Using LAMMPS and EAM, we search for the strain along [010] under uniaxial stress at which FeCoNi (Imm2) reaches a uniaxial stress of -0.695 GPa within 0.080 GPa. Calculations are available only at the following settings: -1, -0.5, +0.5 and +1 %.

We begin at +1 % and obtain 0.861 GPa. Physics tells us that more stretching needs more tensile stress. With the current value too high, the search moves to -0.5 %, which gives -0.380 GPa. A straight line through the last two runs reaches the target at about -0.88 %. The nearest available setting is -1 %, which gives -0.699 GPa. That value lies close enough to the target of -0.695 GPa, and the search stops after three runs.

Gathered in one place, the runs of this exercise are listed below in the sequence in which they were made.

```
strain (%)	uniaxial stress (GPa)
1	0.861
-0.5	-0.380
-1	-0.699
```